The aim is to find, among 8 crystals that contain rubidium, one with a minimum direct gap of 1.15 eV, within 0.09 eV. Candidates are calculated one by one with vdW-DF-cx in SIESTA 5.4.2.

The formation energy of every candidate is known from earlier calculations:

\begin{tabular}{lrr}
\hline
candidate & structure & formation energy (eV/atom) \\
\hline
Rb2Ti2Au2PN3 & Fmm2 & -0.5699 \\
Rb2Hf2Au2PN3 & Fmm2 & -0.6387 \\
Rb2Zr2Au2PN3 & Fmm2 & -0.6430 \\
Rb5NaSe3 & P-62m & -1.0767 \\
Rb3TaO8 & I-42m & -1.6885 \\
RbTiCuN2 & P-4m2 & -0.8494 \\
Rb4ZnHgCl8 & Pm & -1.8472 \\
RbLaMgMoO6 & F-43m & -2.8104 \\
\hline
\end{tabular}

Earlier results for crystals that contain rubidium show that a higher formation energy mostly goes with a smaller minimum direct gap. This guides the choice.

Candidate one is Rb4ZnHgCl8, at 3.12 eV.

Above the target. Next is Rb2Ti2Au2PN3, whose formation energy is higher at -0.5699 eV/atom, giving 0.87 eV.

Drawing a straight line through the two latest points gives a formation energy near -0.7289 eV/atom, so Rb2Zr2Au2PN3 (-0.6430 eV/atom) is next. It gives 0.74 eV.

For Rb2Zr2Au2PN3, the result moved away from the target. The formation energy is only a rough guide, and another candidate comes next. A lower formation energy should raise the result, so Rb5NaSe3 (-1.0767 eV/atom) follows and gives 1.11 eV.

This crystal fits the target, and no further candidates are needed.